## Thickness of a film with (001) faces as a handle on the electron affinity of RbBr (rock salt)

Here's a search for the thickness of a film with (001) faces at which RbBr (rock salt) has an electron affinity of 1.57 eV (tolerance 0.01 eV). All runs are PBEsol, done in GPAW 26.7.0. Runs are limited to 6.8, 10.2, 13.6 and 17 Å, and no other settings are available.

Starting at 6.8 Å, the result is 1.53 eV. That first value was too low, and because it came from the setting at the edge of the range, there's just one direction left to try. 13.6 Å came next and gave 1.61 eV. With the target bracketed by 6.8 Å and 13.6 Å, the next setting is 10.2 Å, between them. That gives 1.57 eV. Good enough, as it's inside the tolerance, and the search ends there.

For reference, this table lists every run from above in the order they were done.

```json
[
  {"thickness (Å)": 6.8, "electron affinity (eV)": 1.53},
  {"thickness (Å)": 13.6, "electron affinity (eV)": 1.61},
  {"thickness (Å)": 10.2, "electron affinity (eV)": 1.57}
]
```